## Target lattice parameter a of Si2GeN4 (R3m): scan in pressure

For Si2GeN4 (R3m), the pressure is varied until the lattice parameter a is within 0.005 Å of 5.566 Å. All runs use TPSS in VASP 6.6.1. The permitted settings are 0, 4, 8 and 16 GPa. No other values can be requested.

At 0 GPa, the first calculation yields 5.589 Å. Value so far: too high. Physically, pressure usually shortens the lattice parameters. The search therefore moves to 4 GPa, with the result 5.563 Å.

This value meets the target within the tolerance, and the search is finished after two runs. Interpolating between the calculated points gives about 3.54 GPa for exactly 5.566 Å.